The mean nearest-neighbour distance of Al4Ni3Pt (P4/mmm) should come to 2.5132 Å, within 0.0009 Å. The question is which biaxial strain in the (100) plane achieves this. Runs with PBE in VASP 6.6.1 are used to find out. The search is limited to -1, 0, +1 and +2 %. Runs cannot be made at any other setting.

A first calculation at +2 % gives 2.5314 Å. The value so far is too high. It is known that stretching a crystal usually moves its atoms apart. The next setting is therefore +1 %. It gives 2.5247 Å. The last two runs define a straight line. It meets the target near -0.7 %. The run is made at -1 %, the nearest setting, and gives 2.5133 Å. The target is met. The search ends here, after three runs.